The task is to find the biaxial strain in the (001) plane at which BaSi (Cmcm) has a volume per atom of 32.51 Å³. A deviation of 0.10 Å³ is allowed. Each run uses PBE in SIESTA. The calculations can be done only at -3, -1.5, 0, +1.5 and +3 %.

We start at 0 %. The result is 31.82 Å³. Our value is too low. It is known that stretching a crystal usually gives it more volume. This points to +3 % as the next setting. With +3 %, the value is 33.36 Å³. A straight line through the last two runs reaches the target at about +1.3 %. The nearest available setting is +1.5 %. It gives 32.57 Å³. The target of 32.51 Å³ is met at +1.5 %, with 32.57 Å³. In total we made three runs.